# Sheets that contain tantalum: which one has the wanted work function

Among 10 sheets that contain tantalum, one with a work function of 5.95 eV is sought, within 0.05 eV. The candidates are calculated one by one with r2SCAN+rVV10 in VASP.

For reference, the table gives the mean nearest-neighbour distance of all candidates. The numbers are from earlier calculations.

```
candidate                           form  mean nearest-neighbour distance (Å)
TaMoSe4                     single layer                                2.554
TaTeSe                      single layer                                2.661
TaSe2      turned 180°, Se over a hollow                                2.597
TaTe2                       single layer                                2.801
TaS2                            2 layers                                2.469
HfTaTe4                         2 layers                                2.822
TaW3S8                          2 layers                                2.408
TaWSeS3                         2 layers                                2.444
TaMoS4                          2 layers                                2.425
HfTaTe2S2                   single layer                                2.597
```

The choice of candidate relies on earlier results for sheets that contain tantalum. In those results, the work function is mostly smaller where the mean nearest-neighbour distance is larger. The first crystal tried is HfTaTe4, with a work function of 4.61 eV. This lies below the target. Next is TaS2, whose mean nearest-neighbour distance is smaller, at 2.469 Å. Its result is 5.16 eV. The result is below the target. The next candidate should have a smaller mean nearest-neighbour distance. That is TaMoS4, at 2.425 Å, which gives 6.14 eV. A straight line through the last two results puts the target at a mean nearest-neighbour distance of about 2.434 Å. Of the crystals left, TaWSeS3 comes nearest, with 2.444 Å. It gives 5.98 eV. The result is within the tolerance of the target. This crystal is the answer, found after four runs.